We look for the strain along [010] under uniaxial stress that gives In5CuSe4S4 (Cmm2) a volume per atom of 26.779 Å³, to within 0.040 Å³, using PBE in VASP 6.6.1. We can run the calculations only at -4.5, -3, -1.5 and 0 %.

Starting point 0 %. Result: 27.478 Å³. The current value is too high. Because stretching a crystal usually gives it more volume, the search continues with -1.5 % and gets 27.252 Å³.

Drawing a straight line through the last two points puts the target near -4.6 %. At -4.5 %, the nearest option, we obtain 26.772 Å³. This meets the target of 26.779 Å³, so no further runs are needed.